We seek, among 11 crystals of four elements, a crystal whose band gap equals 1.147 eV to within 0.100 eV, calculating the band gap of each candidate in turn with the unnamed plane-wave code using HSE12s. The crystal structures used here had previously been relaxed with HSE06.

The mean atomic mass of every candidate is already known and is listed in the following table.

| candidate | structure | mean atomic mass (u) |
|---|---|---|
| In2Ag2TeSe3 | C2 | 101.24 |
| ZnCd4Te4Se | R3m | 110.44 |
| MgCd4Te4Se | R3m | 106.33 |
| Mg2AlAgS4 | I-42m | 38.96 |
| BeCd4Te4Se | R3m | 104.80 |
| Cd4HgTe4Se | R3m | 123.96 |
| Ba3ZrTi2O9 | P-3m1 | 49.53 |
| Ga2Ag2TeSe3 | C2 | 89.96 |
| ZnCd2Hg2S5 | Cm | 85.17 |
| Ba3HfTi2O9 | P-3m1 | 55.35 |
| MnCd4Te4Se | R3m | 109.39 |

Earlier results for crystals of four elements show that those with a higher mean atomic mass mostly have a smaller band gap, and this trend guided the choice of candidates.

The search starts with ZnCd2Hg2S5, for which the calculation gives 1.555 eV. The value lies above the target, which points to a candidate whose mean atomic mass is higher. For Ga2Ag2TeSe3, with 89.96 u, the result is 1.452 eV. As the result exceeds the target, the search turns to a crystal with a higher mean atomic mass, namely In2Ag2TeSe3 (101.24 u), and obtains 1.050 eV. As this result meets the target within the tolerance, this crystal is the one being looked for, and the search was complete after three runs.